Which of 11 crystals that contain copper has a minimum optical phonon frequency of 44.90 cm⁻¹, within 2.00 cm⁻¹? We calculate the minimum optical phonon frequency with PET-MAD-S 1.6 in UPET, one candidate at a time.

The following table gives, for every candidate, the volume per atom known from earlier calculations.

```
candidate,structure,volume per atom (Å³)
Cu6SnPb,Pmm2,14.67
ZrAl4Cu,Cmme,17.23
ZnCu2GeSe4,I-42m,21.84
In2CuAu,P-3m1,20.49
Cu2NCl,C2,14.26
RbGaCuAs2,P-4m2,26.48
Li5CuSO2,P4/mmm,12.35
Ti3Cu2W,P4/mmm,14.85
CuAg5Ge2,Pm,16.59
RbY2CuS4,Cmcm,23.48
Mg3Cu5,C222,14.00
```

The choice of the next candidate follows a trend seen in earlier results for crystals that contain copper: a larger volume per atom mostly comes with a lower minimum optical phonon frequency. A first calculation, for Cu2NCl, returns 61.43 cm⁻¹. Since the result exceeds the target, the next candidate has a larger volume per atom. We take CuAg5Ge2 (16.59 Å³) and find 44.49 cm⁻¹. Here the result agrees with the target of 44.90 cm⁻¹, which identifies this crystal as the one sought.